Searching crystals that contain zinc for a target minimum direct gap

Here the question is which of 10 crystals that contain zinc gives a minimum direct gap of 0.514 eV. A deviation of 0.100 eV is allowed. The minimum direct gap is calculated candidate by candidate, using AM05 in SIESTA.

The formation energy of every candidate is known from earlier calculations. Here they are.

```
candidate	structure	formation energy (eV/atom)
RbZn2BH2O3	R32	-1.33
RbZn2BBr2O3	R32	-1.79
MgZn3O4	Amm2	-1.73
Mg3ZnO4	R3m	-2.36
Mg3ZnO4	Pm-3m	-2.43
Zn4SiGeO8	P3m1	-1.69
Zn3Hg3TeSe2S3	P31m	-0.47
Mg2Zn3Se5	R3m	-0.82
ZnSiN2	P3m1	-0.73
Mg3ZnO4	Cmmm	-2.43
```

Earlier results cover crystals that contain zinc. In them, the minimum direct gap is mostly smaller where the formation energy is higher. This helps decide which candidate to try.

Start with ZnSiN2. The calculation gives 0.828 eV.

This lies above the target. A higher formation energy should help. Zn3Hg3TeSe2S3 is taken next, with a formation energy of -0.47 eV/atom. The result is 0.505 eV.

The search ends here. This crystal is the one sought.